The question is what biaxial strain in the (010) plane brings the band gap of ZnCdSnO4 (Imma) to 0.41 eV, give or take 0.01 eV. It is settled by PBEsol calculations in VASP 6.6.1. The choice is restricted to -1.6, -0.8, 0, +0.8 and +1.6 %.

Starting at 0 %, the value comes out at 0.44 eV. Too high. The direction is not yet known, so a second run is made at -1.6 %. It gives 0.51 eV. Drawing a straight line through the last two results puts the target near +0.69 %. At +0.8 %, the nearest available, the value is 0.40 eV. That is within the tolerance, so the search ends here.